The search looks among 10 crystals of space group Imm2 for one with a maximum zone-centre phonon frequency without LO shift of 636 cm⁻¹ ± 20 cm⁻¹. Candidates are calculated one by one with PET-OMAD-S in UPET.

The candidates and their volumes per atom, as obtained in earlier calculations, are as follows.

| candidate | volume per atom (Å³) |
|---|---|
| TiSnAs2Te2 | 22.77 |
| GaIn2Sb3 | 32.46 |
| Ga3In2P5 | 22.10 |
| Al2Ga3SbAs4 | 23.92 |
| Ti3VCN | 12.15 |
| Al3Sb2P | 25.82 |
| HfSi2C3 | 12.06 |
| HfTi7N4 | 12.43 |
| TiWAsP | 15.18 |
| AlIn4Sb5 | 33.39 |

Earlier results for crystals of space group Imm2 show that those with a larger volume per atom mostly have a lower maximum zone-centre phonon frequency without LO shift. This guides the choice of candidates. The search begins with AlIn4Sb5, which gives 295 cm⁻¹. The result falls short of the target. Moving to a smaller volume per atom, we take Ga3In2P5 (22.10 Å³), which gives 359 cm⁻¹. To bring the value up, Ti3VCN is chosen for its smaller volume per atom of 12.15 Å³. It yields 720 cm⁻¹. Linear estimate from the last two results: a volume per atom of about 14.47 Å³. Nearest remaining candidate: TiWAsP (15.18 Å³). Result: 402 cm⁻¹. From a straight line through the last two points, the target lies at a volume per atom of about 12.95 Å³, so HfTi7N4, the nearest remaining candidate at 12.43 Å³, is next and gives 645 cm⁻¹. This crystal meets the target of 636 cm⁻¹, and the search stops here.